For TaW3 (Pm-3n), we need the biaxial strain in the (110) plane at which its in-plane stress comes to −3.967 GPa within 0.800 GPa. We find it with PBEsol runs in VASP 6.6.1. Any run has to use one of -2, -1, +1 and +2 %.

The first run, at −2 %, gives −8.845 GPa. The value so far is too low. Since more stretching needs more tensile stress, the next run uses −1 %, which gives −4.238 GPa. The target of −3.967 GPa is thus met within the tolerance after two runs.